Calculations with PBE in GPAW were run one candidate at a time to find which of 15 crystals of space group Amm2 that contain oxygen had a minimum direct gap of 1.67 eV, within 0.10 eV.

Earlier calculations had given the formation energy for every candidate. The values were as follows.

\begin{tabular}{lr}
\hline
candidate & formation energy (eV/atom) \\
\hline
TaPb2SbO6 & -1.6648 \\
Zr3HfO8 & -3.4170 \\
SrZr2PbO6 & -2.8742 \\
Ba2LaNbO6 & -2.9194 \\
LaNbPb2O6 & -2.2199 \\
Zr2HfPb3O9 & -2.4879 \\
KTi2BiO6 & -2.4112 \\
WMoTeO9 & -1.5673 \\
KScSn2O6 & -1.9278 \\
NaScZr2O6 & -3.0194 \\
CaTiSeO2 & -2.3104 \\
SnPbO3 & -1.3584 \\
MgV2SiO8 & -2.2042 \\
CaTi2PbO6 & -2.7052 \\
ZrHf2GeO8 & -2.8495 \\
\hline
\end{tabular}

Previous results for crystals of space group Amm2 that contain oxygen pointed to a smaller minimum direct gap in those with a higher formation energy, and this served as the guide for the search.

1. Zr2HfPb3O9 was taken first, and its minimum direct gap came out at 2.87 eV.
2. That was too high, so a crystal with a higher formation energy came next: WMoTeO9, whose formation energy was -1.5673 eV/atom. It gave 1.26 eV.
3. A straight line through the last two results put the target at a formation energy of about -1.8017 eV/atom. Of the candidates left, KScSn2O6 came nearest, at -1.9278 eV/atom, and it gave 1.73 eV.

That result matched 1.67 eV within the tolerance, so the search stopped after three runs.